Goal: an effective hole mass of 1.776 mₑ, within 0.050 mₑ. Candidates: 10 crystals that contain niobium. Method: PBE+D3(BJ) in GPAW 26.7.0, one candidate per run. The table below gives the band gap for each candidate. The values come from earlier calculations.

\begin{tabular}{lrr}
\hline
candidate & structure & band gap (eV) \\
\hline
NbReWS6 & Cm & 0.6 \\
NbBiC2 & R3m & 0.3 \\
NbSbF8 & Cmmm & 1.9 \\
NbS2Cl2 & C2/m & 1.3 \\
ScNbP2I2 & Pm & 0.6 \\
NbBiBr8 & C2/m & 0.4 \\
Nb2BiSbCl16 & C2 & 1.5 \\
NbSeSBr2 & C2/m & 0.9 \\
NbSbCl8 & Cmmm & 0.8 \\
NaNbSb2O6 & P4mm & 0.7 \\
\hline
\end{tabular}

Earlier results for crystals that contain niobium show that a larger band gap mostly goes with a larger effective hole mass. We use this to choose. Start with NbReWS6. The result is 0.712 mₑ. The result is below the target. We pick a crystal with a larger band gap. This is NbS2Cl2, at 1.3 eV. It gives 2.118 mₑ. Above the target. The next candidate, NbSeSBr2, has a smaller band gap of 0.9 eV. It gives 1.783 mₑ. This crystal matches the target. The search ends.